Runs with PBEsol in GPAW search for the biaxial strain in the (001) plane that brings the maximum atomic spin moment of NaVO2 (C2/m) to 1.419 μB, within 0.004 μB. Runs are possible only at -1, -0.5, 0, +0.5 and +1 %.

The first run, at 0 %, gives 1.443 μB.

Too high so far. With a single point the direction is unknown, so −1 % is tried next, giving 1.396 μB.

Drawing a straight line through the last two results puts the target at about −0.51 %. The run at −0.5 %, the nearest setting, gives 1.420 μB.

That is within the tolerance of the target, so the search ends.